**Matching a required surface energy within a set of films that contain magnesium**

This search looked for a crystal among 12 films that contain magnesium whose surface energy was 0.41 J/m² to within 0.03 J/m². Each candidate was calculated separately with r2SCAN in VASP 6.6.1.

Values of mean nearest-neighbour distance for each candidate, taken from earlier calculations, were as follows.

| candidate | crystal structure | film | mean nearest-neighbour distance (Å) |
|---|---|---|---|
| MgZn2Te3(11-20) | P3m1 | 4.4 Å | 2.5970 |
| Mg4HgTe5(100) | I-4 | 10.2 Å | 2.7535 |
| Mg5ZnO6(010) | Cmmm | 12.7 Å | 2.0923 |
| MgSb2O6(100) | P4_2/mnm | 7.0 Å | 1.9473 |
| MgBe2As2(11-20) | P-3m1 | 7.5 Å | 2.3198 |
| MgHgTe2(11-20) | R3m | 4.6 Å | 2.7382 |
| MgZn2CdS4(010) | Cm | 5.9 Å | 2.3272 |
| MgCd2S3(010) | Imm2 | 6.1 Å | 2.4557 |
| MgAl2AgAu2(10-10) | P-3m1 | 7.8 Å | 2.6109 |
| MgCdSeS(11-20) | P3m1 | 6.3 Å | 2.4537 |
| Mg2SeS(110) | P4/mmm | 10.6 Å | 2.5905 |
| MgGeSb2(11-20) | P3m1 | 8.9 Å | 2.6339 |

The choice was guided by earlier results for films that contain magnesium: in most of them, a larger mean nearest-neighbour distance came with a lower surface energy.

Starting with MgHgTe2(11-20), the result was 0.23 J/m². Since the last result fell short of the target, MgGeSb2(11-20) was tried next, as its mean nearest-neighbour distance of 2.6339 Å was smaller. It gave 0.31 J/m². A straight line through the last two results put the target at a mean nearest-neighbour distance of about 2.5035 Å. Of the remaining candidates, MgCd2S3(010) came nearest, with 2.4557 Å, and it gave 0.52 J/m². A straight line through the last two results gave about 2.5490 Å for the mean nearest-neighbour distance at the target. The candidate left closest to this was Mg2SeS(110), at 2.5905 Å, and it gave 0.40 J/m². The tolerance was met with this crystal, and the search ended.